### Exercise: finding a wanted volume per atom among crystals that contain lead

We are given 17 crystals that contain lead. We look for one whose volume per atom equals 35.854 Å³ to within 1.000 Å³. Each candidate is calculated separately with PBE in VASP.

Each candidate's mean atomic mass is given below. These values are known before the search begins.

| candidate | structure | mean atomic mass (u) |
|---|---|---|
| BaTi2PbO6 | P4/mmm | 53.63 |
| SiGePb2C4 | P3m1 | 70.39 |
| PdPb2O3 | Immm | 94.80 |
| Pb8TeSeS6 | R-3m | 128.53 |
| SnPb4C3 | P-43m | 122.94 |
| ZnPb2Te2S | P3m1 | 127.84 |
| Ba3Nb2PbO9 | P6_3/mmc | 63.27 |
| GePbSe4 | Cmmm | 99.29 |
| SiGe2PbO8 | P3 | 42.38 |
| Ni3SnPb | R-3m | 100.40 |
| PbSe | P6_3/mmc | 143.09 |
| Ni21Pb2C6 | Fm-3m | 59.28 |
| CuPbOF | P4/nmm | 76.44 |
| Cd3Pb3Se4S2 | P4mm | 111.57 |
| CaTiRuPbO6 | I-4 | 49.22 |
| HfNb2Pb3O9 | P4/mmm | 75.33 |
| Sr2Pb2BiAs2Cl3 | Cm | 105.48 |

Earlier results give us a guide for crystals that contain lead. The mean atomic mass and the volume per atom mostly rise together in them. So a higher mean atomic mass points to a larger volume per atom. We start with Ba3Nb2PbO9. The calculation gives 17.195 Å³. We are below the target. We therefore move to a higher mean atomic mass. The candidate Pb8TeSeS6 has 128.53 u and gives 28.398 Å³. The result falls short of the target. The next candidate should have a higher mean atomic mass. We take PbSe, whose mean atomic mass is 143.09 u, and obtain 36.788 Å³. This is within the tolerance. So this crystal is the one we were looking for.